Question: which of 16 crystals that contain palladium has a bulk modulus of 48 GPa, within 5 GPa? We calculate the bulk modulus with PET-OMat-S in UPET 0.3.1, one candidate at a time.

For every candidate, the volume per atom is available from earlier calculations. They are listed below.

```
candidate    structure  volume per atom (Å³)
Pd2Sb2PBr         P2_1                 21.69
NiPd2IrSi4          Pm                 14.24
Ni2Pd2SiGe        P4mm                 13.33
Ni2PdPt2          Imm2                 13.80
CoNi2PdPt           Pm                 12.94
HfPdBi            I4mm                 22.13
PdIrGe2         Pmc2_1                 16.27
FeNi2Pd         P4/mmm                 12.29
Zr4Pd3PtGe4         Pm                 17.39
PdIrSi2           Pmm2                 14.09
LaPd2Si           R-3m                 20.38
Fe2CoPd           Pmmm                 12.75
Ba2Pd4Sb3P        P4mm                 24.99
Ni3Pd             Cmmm                 12.05
AgPd2Sn         P4/mmm                 17.25
Mn2FeNi12Pd       Pmmm                 11.39
```

Among crystals that contain palladium, a larger volume per atom has mostly gone with a lower bulk modulus in earlier results, so the search uses that. The first crystal calculated is NiPd2IrSi4. Result: 163 GPa. Too high. So next a crystal with a larger volume per atom: HfPdBi, whose volume per atom is 22.13 Å³. It gives 86 GPa. Since that is too high, we pick a crystal with a larger volume per atom, namely Ba2Pd4Sb3P at 24.99 Å³. It gives 49 GPa. That matches the target of 48 GPa, so this crystal is the one, found after three runs.